Finding a target defect formation energy within point defects in crystals that contain nitrogen

One candidate at a time, SevenNet-l3i5+D3(BJ) calculations in SevenNet give the defect formation energy of 13 point defects in crystals that contain nitrogen until one reaches 6.73 eV, within 0.30 eV.

For each candidate, earlier calculations have already given the outward shift of the neighbours:

\begin{tabular}{lrrr}
\hline
candidate & crystal structure & defect & mean outward shift of neighbours (Å) \\
\hline
ScGaInN3 & Imm2 & Ga vacancy, −2.4\% biaxial strain in the (001) plane, cell of 29 atoms & 0.32 \\
HfSiGe4N8 & C2/m & Ge vacancy (6-fold site), cell of 27 atoms & 0.33 \\
SiGeSnN4 & Cc & N vacancy (site 2 of 4), cell of 27 atoms & -0.12 \\
Mg2GeSnN4 & Pc & Ge vacancy, cell of 31 atoms & 0.08 \\
ZnSiN2 & P3m1 & N vacancy (next to 3 Si and 1 Zn), cell of 35 atoms & -0.12 \\
Zr2N2O & P2\_1/m & O vacancy, cell of 39 atoms & -0.06 \\
Hf3Si3N8 & R3 & Si vacancy, cell of 27 atoms & 0.51 \\
Si3N4 & P6\_3/m & Si vacancy, cell of 41 atoms & 0.11 \\
YSc2In2N5 & R-3m & N vacancy (next to 6 Sc), cell of 29 atoms & 0.15 \\
InAlN2 & I-42d & Al-on-In antisite, cell of 32 atoms & -0.19 \\
ScAl2N3 & Cm & N vacancy (site 1 of 6), cell of 35 atoms & -0.08 \\
GaAlN2 & P4/mmm & N vacancy (next to 2 Al and 4 Ga), +0.8\% biaxial strain in the (001) plane, cell of 31 atoms & -0.05 \\
Sc2Al3InN6 & Cm & In-on-Al antisite (site 2 of 3), cell of 36 atoms & 0.13 \\
\hline
\end{tabular}

For point defects in crystals that contain nitrogen, a larger outward shift of the neighbours has mostly come with a higher defect formation energy in earlier results, and the choice uses this.

First up: the In-on-Al antisite in Sc2Al3InN6. Result: 3.54 eV.

The last result is below the target, so the search moves to a larger outward shift of the neighbours. The Ge vacancy in HfSiGe4N8, with 0.33 Å, gives 5.52 eV.

Joining the last two results by a straight line points to an outward shift of the neighbours of roughly 0.45 Å. The Si vacancy in Hf3Si3N8 lies nearest with 0.51 Å and yields 6.97 eV.

The search ends here, after three runs. This crystal is the one sought.